Calculations with PBEsol in Quantum ESPRESSO are used to find which of 12 crystals of space group P3m1 reaches a minimum direct gap of 1.45 eV, within 0.07 eV. We go through the candidates one by one. Before these calculations, each structure had been relaxed with PBE.

We start from what is known. The following table lists the mean atomic mass of each candidate.

| candidate | mean atomic mass (u) |
|---|---|
| Zn5CdSe3S3 | 64.4 |
| MgZnCdS3 | 49.7 |
| MgZn5Cd2S8 | 52.0 |
| Cd6Se5S | 91.8 |
| MgZnCdTe3 | 97.5 |
| Ga3AlN4 | 36.5 |
| Al2GaBN4 | 23.8 |
| Al3Sb2As | 66.6 |
| ScAl2BN4 | 20.7 |
| ZnPbTeSe | 119.8 |
| Sc2AlInN4 | 36.0 |
| MgZnCdSe3 | 73.2 |

A trend from earlier results guides the choice. Among crystals of space group P3m1, those whose mean atomic mass is higher mostly have a minimum direct gap that is smaller. The search opens with ZnPbTeSe, whose minimum direct gap turns out to be 1.36 eV. That is too low, so next we pick a crystal with a lower mean atomic mass: MgZnCdTe3, at 97.5 u. It gives 0.81 eV. With MgZnCdTe3 we moved away from the target, not toward it. The mean atomic mass is a guide, not a rule, so the search continues. We are below the target, so the next crystal should have a lower mean atomic mass. MgZnCdSe3 fits, with 73.2 u, and gives 0.83 eV. We are below the target, so the next crystal should have a lower mean atomic mass. MgZn5Cd2S8 fits, with 52.0 u, and gives 1.47 eV. The result lies within the tolerance, so we have found the crystal we wanted after four runs.